Goal: find, among 12 crystals that contain lithium, a crystal whose bulk modulus is 39.1 GPa within 2.0 GPa. Calculations use PET-OMat-S in UPET, one candidate at a time.

Mean nearest-neighbour distances for each candidate, from earlier calculations:

```
candidate           mean nearest-neighbour distance (Å)
LiCu2 (P6/mmm)                                    2.445
LiAuI2 (R3m)                                      2.796
Li2TiWO6 (R3)                                     1.923
Ca3LiMgB3N6 (R-3m)                                1.732
Li4GaBSb2 (R-3m)                                  2.709
Li2ZrWO6 (R3)                                     1.974
Li12MoTeN8 (P-4m2)                                1.996
LiFeN (P6_3mc)                                    1.928
LiLu4GaS8 (F-43m)                                 2.474
Li4InAuPb2 (R-3m)                                 2.842
Li8TeS3 (Pm-3m)                                   2.538
LiScTe2 (R-3m)                                    2.958
```

Earlier results for crystals that contain lithium show that those with a larger mean nearest-neighbour distance mostly have a lower bulk modulus. This guides the choice among the candidates.

LiFeN is calculated first and gives 74.7 GPa. Above target, so the next pick is LiCu2, whose mean nearest-neighbour distance, 2.445 Å, is larger. Result: 82.2 GPa. The result for LiCu2 moved away from the target, against the rule of thumb, so mean nearest-neighbour distance is not all that counts. The search goes on. With the value too high, LiScTe2 comes next for its larger mean nearest-neighbour distance of 2.958 Å, and it gives 35.0 GPa. A linear estimate from the last two results places the target near a mean nearest-neighbour distance of 2.913 Å. The closest remaining candidate is Li4InAuPb2 (2.842 Å), which gives 38.9 GPa. Found it. This crystal meets the tolerance after four runs.